# A search among crystals of space group R-3m for a given maximum zone-centre phonon frequency without LO shift

This section reports on a search among 11 crystals of space group R-3m for one with a maximum zone-centre phonon frequency without LO shift of 712.58 cm⁻¹, with a tolerance of 20.00 cm⁻¹. Each candidate is calculated in turn with PET-OMat-S in UPET.

For each candidate, the bulk modulus has been determined in earlier calculations. These values are as follows.

```json
[
  {"candidate": "Sc5In2N7", "bulk modulus (GPa)": 186},
  {"candidate": "GaCo3SnS2", "bulk modulus (GPa)": 108},
  {"candidate": "CoRuSi2Ge2", "bulk modulus (GPa)": 142},
  {"candidate": "Si5PbN8", "bulk modulus (GPa)": 224},
  {"candidate": "Li2Cr3SeO8", "bulk modulus (GPa)": 117},
  {"candidate": "TiWSi2", "bulk modulus (GPa)": 136},
  {"candidate": "CaPbTe2", "bulk modulus (GPa)": 37},
  {"candidate": "Sn8Te4SeS3", "bulk modulus (GPa)": 46},
  {"candidate": "V5C2N3", "bulk modulus (GPa)": 283},
  {"candidate": "Sc4GaPt3", "bulk modulus (GPa)": 120},
  {"candidate": "Hf7CN6", "bulk modulus (GPa)": 251}
]
```

Earlier results for crystals of space group R-3m show that those with a higher bulk modulus mostly have a higher maximum zone-centre phonon frequency without LO shift, and this guides the choice of candidates.

The first candidate is CoRuSi2Ge2, whose maximum zone-centre phonon frequency without LO shift comes out as 302.91 cm⁻¹. The result lies below the target. Accordingly, V5C2N3 was selected, whose bulk modulus of 283 GPa is higher. Its calculation yielded 705.32 cm⁻¹. As this agrees with the target of 712.58 cm⁻¹, the crystal in question is the one sought, found after two runs.